The aim is to find, among 13 crystals of the WC type, one with a density of 3.756 g/cm³ (tolerance 0.600 g/cm³). Candidates are calculated one by one using PBEsol in VASP 6.6.1. Each candidate's mean atomic mass, known in advance, is as follows.

```
candidate  mean atomic mass (u)
SiO                          22
IrOs                        191
RuOs                        146
ZnIr                        129
HfS                         105
InHg                        158
TaS                         107
BaS                          85
CaI                          83
ScHf                        112
NbP                          62
TiAl                         37
CdAg                        110
```

The choice was guided by earlier results for crystals of the WC type: where the mean atomic mass is higher, the density is mostly higher as well.

The search begins with CdAg, whose density comes out at 9.940 g/cm³. As the result exceeds the target, the next candidate has a lower mean atomic mass. TiAl (37 u) yields 3.831 g/cm³. The result lies within the tolerance, which makes this the crystal being looked for.